Goal of this search: an in-plane stress of -1.09 GPa for PbZrO3 (Amm2), with a tolerance of 0.20 GPa. The setting varied is biaxial strain in the (010) plane. Calculations use PET-OMat-S in UPET. For this search, the available settings are -1, -0.5, +0.5 and +1 %. Values in between cannot be calculated.

The search begins at +0.5 %, with a result of 1.03 GPa. We know that more stretching needs more tensile stress. The current value is too high. This points to -0.5 % as the next setting. The result is -1.00 GPa. The result matches -1.09 GPa within the tolerance. We stop here.